Tuning the phonon-limited electron mobility at 300 K along the stress of SiC (zinc blende) by strain along [111] under uniaxial stress

Search for the strain along [111] under uniaxial stress that brings the phonon-limited electron mobility at 300 K along the stress of SiC (zinc blende) to 2015.09 cm²/(V s), within 20.00 cm²/(V s). The values are calculated with PBEsol in Quantum ESPRESSO. The mobility also draws on other calculations: HSE06 bands from VASP, and GGA electron–phonon couplings from Quantum ESPRESSO. The set of possible settings is fixed. It consists of 0, +1.5, +3 and +4.5 %.

At +3 %, the first run gives 1805.82 cm²/(V s).
A second run is needed to find the direction, since the value is too low. At +4.5 % it gives 1549.68 cm²/(V s).
The last two runs define a straight line. It hits the target near +1.8 %. The run at +1.5 %, the nearest setting, gives 2006.74 cm²/(V s).
The tolerance is met. The search stops here.